Density of states near the Fermi level of NbMoB4 (P6/mmm) as a function of thickness of a film with (11-20) faces

For NbMoB4 (P6/mmm), the thickness of a film with (11-20) faces is to be found at which the density of states near the Fermi level equals 0.43 states/eV per atom to within 0.01 states/eV per atom. The question is answered by calculations with PBEsol, using GPAW 26.7.0. No settings other than 4.6, 6.2, 7.7 and 9.2 Å were considered in the calculations.

First, a run at 4.6 Å is performed, giving 0.23 states/eV per atom. A value that was too low was obtained in the first run, which used one of the two extreme settings. The remaining candidates all lay on one side, and 6.2 Å was taken next. The result was 0.26 states/eV per atom.

Since the target was approached but not reached, the setting is moved further, to 7.7 Å. This gives 0.43 states/eV per atom. The deviation from the target is within the tolerance. The search was therefore closed.